# Targeting a prescribed minimum direct gap of Si3Sn (P3m1) via the thickness of a hydrogen-capped film with (11-20) faces

Calculations with PBE (SIESTA) are used to find the thickness of a hydrogen-capped film with (11-20) faces that brings the minimum direct gap of Si3Sn (P3m1) to 1.94 eV, within 0.07 eV. Structural relaxation was performed with r2SCAN before the property calculations. Calculations are available only at the following settings: 4, 6, 8 and 10 Å.

The first setting, 4 Å, yields 3.10 eV. An extreme setting was tried first. Its result was too high, which leaves only the settings on one side of it. Of these, 8 Å is run next and gives 1.97 eV. The target of 1.94 eV is thus reached within tolerance after two runs.